The substitution energy of point defects in crystals that contain tungsten and the search for a target value

The aim is to find which of 13 point defects in crystals that contain tungsten has a substitution energy of 1.7 eV, within 0.3 eV. The substitution energy is calculated for one candidate at a time, with SevenNet-l3i5 in SevenNet.

The change in volume per atom of each candidate is known from earlier calculations. The following table lists these values.

```
candidate  crystal structure                      defect  change in volume (%)
W4Mo                    Fmmm  Hf-doped, cell of 35 atoms                  0.41
W2B                   I4/mcm  Re-doped, cell of 24 atoms                 -0.16
Nb2WCN2                 Amm2  Sb-doped, cell of 30 atoms                  1.22
TaW2C                   R-3m  Bi-doped, cell of 28 atoms                  1.52
TaCo6W                P4/mmm  Fe-doped, cell of 32 atoms                 -0.82
WMoB4                    R3m  Se-doped, cell of 24 atoms                  4.89
Ta2WMoN4               P-6m2  Nb-doped, cell of 32 atoms                 -0.13
Al10WMo                 P312  Zn-doped, cell of 36 atoms                 -0.01
Ta2NbWC4                P3m1  Zr-doped, cell of 32 atoms                  0.90
TaWN2                   Pmm2  Bi-doped, cell of 24 atoms                  2.36
W2MoSi6                 C2/m  Bi-doped, cell of 45 atoms                  2.28
Cr2WMoN4                P3m1  Ti-doped, cell of 32 atoms                 -0.32
W3Si4Ge2                C2/m  Al-doped, cell of 27 atoms                  0.48
```

The choice of candidates rests on earlier results for point defects in crystals that contain tungsten. In these, the substitution energy is mostly higher where the change in volume per atom is larger.

Beginning with Zn-doped Al10WMo, the calculated substitution energy is 0.5 eV. Since the result is too low, Al-doped W3Si4Ge2 is chosen next for its larger change in volume per atom of 0.48 %. It yields -0.2 eV. Contrary to expectation, Al-doped W3Si4Ge2 lies further from the target. This shows that the change in volume per atom alone does not decide the outcome. Being below the target, this calls for a candidate with a larger change in volume per atom. Bi-doped TaW2C, at 1.52 %, gives 1.7 eV. The result meets the target of 1.7 eV within the tolerance. This crystal is the one sought, and the search ends after three runs.